Worked example: a target band gap among crystals of space group P-4m2 that contain chlorine

Task: search 10 crystals of space group P-4m2 that contain chlorine for a band gap of 1.80 eV within 0.20 eV, running PBE in GPAW for one candidate at a time.

From earlier calculations, the candidates have the following values of formation energy.

| candidate | formation energy (eV/atom) |
|---|---|
| Zn2PCl | -0.19 |
| Cu2NCl | 0.34 |
| Co2PCl | 0.03 |
| Cs2Ba2Br3Cl3 | -2.21 |
| Cr2PCl | -0.03 |
| Cs3KLi2La2Cl12 | -2.18 |
| Ni2PCl | -0.24 |
| Cs2Pb2Br3Cl3 | -1.47 |
| Cs2Li2BrCl3 | -1.89 |
| Cs2Sr2Br3Cl3 | -2.22 |

Earlier results for crystals of space group P-4m2 that contain chlorine show that a higher formation energy mostly goes with a smaller band gap. This guides the choice.

The search begins with Cu2NCl, giving 0.00 eV.

Since the value is too low, Ni2PCl follows, its formation energy being lower at -0.24 eV/atom. It yields 0.00 eV.

The result is below the target, so we move to a lower formation energy and take Cs2Pb2Br3Cl3, at -1.47 eV/atom. Result: 1.91 eV.

This is the crystal sought, found after three runs.